### Finding the strain along [100] under uniaxial stress that gives V2O5 (P2_1/m) a chosen minimum optical phonon frequency

This search looks for the strain along [100] under uniaxial stress at which the minimum optical phonon frequency of V2O5 (P2_1/m) equals 92 cm⁻¹, to within 1 cm⁻¹. All runs are done with r2SCAN+D3(BJ) in the unnamed plane-wave code. Runs can only be done at -1.2, 0, +1.2 and +2.4 %.

The first run, at 0 %, gives 98 cm⁻¹. The result is too high, but a single run does not show the direction. The next run, at +2.4 %, gives 89 cm⁻¹.

A linear estimate from the last two runs points to about +1.6 %. The closest setting on offer is +1.2 %. It gives 92 cm⁻¹. That meets the target within the tolerance, so the search finishes with three runs.

Below is a summary of all the runs, kept in the order in which they were done.

| strain (%) | min. optical phonon at Γ (cm⁻¹) |
|---|---|
| 0 | 98 |
| 2.4 | 89 |
| 1.2 | 92 |